Which thickness of a film with (001) faces brings the mean nearest-neighbour distance of MoGe2 (I4/mmm) to 2.627 Å within 0.001 Å? Runs with PET-OMAD-S in UPET 0.3.1 answer this. We can only run the calculations at 4.1, 8.2, 12.3 and 16.4 Å.

The first run, at 12.3 Å, gives 2.644 Å. That is too high. We need a second point to see the trend and choose 8.2 Å. The result is 2.632 Å.

The change was in the right direction but too small. A run further on, at 4.1 Å, gives 2.627 Å. This is within the tolerance, so the search ends.